The bulk modulus of 11 crystals that contain copper is calculated one candidate at a time, with EAM in LAMMPS, until one reaches 139.77 GPa within 2.00 GPa.

The table gives the volume per atom of every candidate from earlier calculations.

<table>
<tr><th>candidate</th><th>volume per atom (Å³)</th></tr>
<tr><td>Al7Co2Ni2Cu4 (P3m1)</td><td>15.12</td></tr>
<tr><td>CoNi2Cu (P2/m)</td><td>11.17</td></tr>
<tr><td>AlCu2Ag2 (Immm)</td><td>15.21</td></tr>
<tr><td>Co5Cu3 (Pmm2)</td><td>11.39</td></tr>
<tr><td>Co2CuAg (P-6m2)</td><td>13.02</td></tr>
<tr><td>CoNiCu2 (P2/m)</td><td>11.51</td></tr>
<tr><td>Fe8Ni3Cu (P-3m1)</td><td>11.53</td></tr>
<tr><td>Ni3Cu5 (Cm)</td><td>11.63</td></tr>
<tr><td>Al3CuPt (P3m1)</td><td>15.79</td></tr>
<tr><td>CoNiCuPd (Pmm2)</td><td>12.35</td></tr>
<tr><td>Cu4Ag3Pt (R3m)</td><td>14.30</td></tr>
</table>

Within crystals that contain copper, earlier results show volume per atom and bulk modulus mostly moving in opposite directions, a larger volume per atom with a lower bulk modulus. This guides the search.

Starting with CoNi2Cu gives a bulk modulus of 168.37 GPa.

Too high. Next is a crystal with a larger volume per atom: CoNiCuPd, at 12.35 Å³. It gives 144.28 GPa.

The last two results, joined by a straight line, suggest a volume per atom of about 12.57 Å³. The nearest candidate still available is Co2CuAg at 13.02 Å³. It gives 140.69 GPa.

This is within the tolerance, and the search stops at this crystal after three runs.